Tuning the minimum direct gap of Rb2SnBr6 (Fm-3m) through the pressure

The aim of this part of the work was to locate the pressure for which the minimum direct gap of Rb2SnBr6 (Fm-3m) equals 0.71 eV within a tolerance of 0.02 eV. The calculations were carried out with optB86b-vdW in VASP. The crystal structures used in these calculations had been relaxed beforehand with PBEsol. Since runs are possible only at 0, 1, 2, 3 and 4 GPa, the answer is restricted to these values.

At 0 GPa, the initial run gives 1.13 eV. With the first run at the edge of the range giving too high a value, the search could continue in one direction only, and the run at 2 GPa then gave 0.87 eV. Drawing a straight line through the last two points suggests that the target is reached at roughly 3.2 GPa. At the nearest available setting, 3 GPa, the calculation yields 0.79 eV. A straight line through the last two results reaches the target at about 4.0 GPa. The nearest available setting is 4 GPa, which gives 0.72 eV. This is close enough to the target of 0.71 eV to fall within the tolerance, which ended the search.